The following question is considered: which of 13 crystals of four elements has a maximum zone-centre phonon frequency without LO shift of 578.73 cm⁻¹, within 20.00 cm⁻¹? The maximum zone-centre phonon frequency without LO shift is obtained with PET-OMAD-S in UPET, one candidate after another. For all candidates the mean atomic mass is known in advance. The values are given in the following table.

```
candidate     structure  mean atomic mass (u)
LuScIn2N4          P2/m                  63.2
YAl4GaN6           P3m1                  29.2
Ga3Ge2BiSe8        C222                  85.4
Sr3Ca3Au2Hg2       Amm2                 117.8
MgSn2Pb3Te6        C2/m                 137.4
Sc2AlIn2N5          R3m                  41.7
TiCuPtW            P4mm                 122.6
HfTiRuN3           P3m1                  61.6
Ti3Mo3C2O4        P-3m1                  43.3
Cu5AuSn4Bi2          Cm                 117.3
AlBSbP              R3m                  47.6
Zr2HfTi3N6         C2/m                  49.0
K2AuBiI6          Fm-3m                 124.6
```

Among crystals of four elements, earlier results indicate that the maximum zone-centre phonon frequency without LO shift is mostly lower where the mean atomic mass is higher. The candidates are selected with this in mind.

The search begins with K2AuBiI6, and its maximum zone-centre phonon frequency without LO shift is found to be 135.35 cm⁻¹. To raise the result, a crystal with a lower mean atomic mass is required, and Zr2HfTi3N6, with 49.0 u, is selected. It gives 637.97 cm⁻¹. A linear estimate from the last two results puts the target at a mean atomic mass of about 57.9 u. The closest remaining candidate is HfTiRuN3 (61.6 u), for which 563.36 cm⁻¹ is obtained. The result lies within the tolerance of the target, so this is the crystal that was looked for, and the search is concluded after three runs.